# Crystals that contain oxygen: selection by mean nearest-neighbour distance

A search was made among 12 crystals that contain oxygen for a mean nearest-neighbour distance of 2.7819 Å, within 0.0400 Å, with each candidate calculated in turn using WC in GPAW 26.7.0. For all candidates, the mean atomic mass was available beforehand. The values are listed below.

```json
[
  {"candidate": "Sr3PbO", "structure": "Pm-3m", "mean atomic mass (u)": 97},
  {"candidate": "K4Br2O", "structure": "I4/mmm", "mean atomic mass (u)": 47},
  {"candidate": "Ca3PbO", "structure": "Pm-3m", "mean atomic mass (u)": 69},
  {"candidate": "CO2", "structure": "P4_12_12", "mean atomic mass (u)": 15},
  {"candidate": "ScAsO4", "structure": "Cmmm", "mean atomic mass (u)": 31},
  {"candidate": "NaTaO3", "structure": "R3c", "mean atomic mass (u)": 50},
  {"candidate": "Li2TaNbO6", "structure": "R3", "mean atomic mass (u)": 38},
  {"candidate": "Ba3PbO", "structure": "Pm-3m", "mean atomic mass (u)": 127},
  {"candidate": "SiSn6O8", "structure": "F-43m", "mean atomic mass (u)": 58},
  {"candidate": "SnSiO4", "structure": "P-4m2", "mean atomic mass (u)": 35},
  {"candidate": "In2O", "structure": "Pn-3m", "mean atomic mass (u)": 82},
  {"candidate": "NaNbO3", "structure": "cubic perovskite", "mean atomic mass (u)": 33}
]
```

The choice of candidates was guided by earlier results for crystals that contain oxygen, in which the mean nearest-neighbour distance was mostly larger where the mean atomic mass was higher.

1. For SnSiO4, the first candidate, the calculated mean nearest-neighbour distance was 1.8407 Å.
2. As the value fell short of the target, the next candidate was Sr3PbO, whose mean atomic mass was higher at 97 u. The result was 2.7754 Å.

The crystal was therefore the one sought, and the search concluded.